Which biaxial strain in the (001) plane brings the mean nearest-neighbour distance of FeB (Pnma) to 1.960 Å, give or take 0.001 Å? The calculations below, done with PBE in GPAW 26.7.0, settle it. As for the grid, it covers -2.25, -1.5, -0.75 and 0 % and nothing in between, since no other settings could be run.

Starting at 0 %, the result is 1.968 Å.

So far the result is too high, and stretching a crystal usually moves its atoms apart. That points to -1.5 %, and running it gave 1.950 Å.

Based on a straight line through the previous two runs, about -0.67 % should do it. Running at -0.75 %, the nearest option, gives 1.960 Å.

That matches 1.960 Å within tolerance, so the search is done.